# A search among crystals that contain molybdenum for a chosen minimum direct gap

LDA calculations in SIESTA 5.4.2, done one candidate at a time, are used to find which of 12 crystals that contain molybdenum has a minimum direct gap within 0.05 eV of 0.88 eV. The atomic positions and cell shapes had already been relaxed with rev-vdW-DF2, not with the method used for these calculations. We already have the mean atomic mass for each crystal, as follows.

| candidate | mean atomic mass (u) |
|---|---|
| WMoTe4 (P-3m1) | 131.70 |
| W3MoTeSe7 (P3m1) | 110.66 |
| MoSeS (P6_3mc) | 68.99 |
| WMoTeSe3 (P3m1) | 107.38 |
| W2Mo2TeSe7 (Pm) | 103.33 |
| WMo3O12 (Pm) | 41.48 |
| WMoTe2Se2 (Cm) | 115.49 |
| WMoO6 (Pmn2_1) | 46.97 |
| WMoS4 (P-6m2) | 68.01 |
| MoTeSe (P-3m1) | 100.84 |
| W2Mo2Te3Se5 (P3m1) | 111.44 |
| MoSe3 (Pnma) | 83.22 |

For crystals that contain molybdenum, earlier results suggest that the minimum direct gap is mostly smaller where the mean atomic mass is higher. We use this as a guide.

The first candidate is W2Mo2TeSe7, and its minimum direct gap comes out as 1.28 eV. The result lies above the target, so we pick WMoTe2Se2, whose mean atomic mass of 115.49 u is higher. Its result is 0.99 eV. The result is too high. Going to a higher mean atomic mass leads us to WMoTe4 (mean atomic mass 131.70 u), with a result of 0.91 eV. The result is within the tolerance, so this is the crystal we were looking for.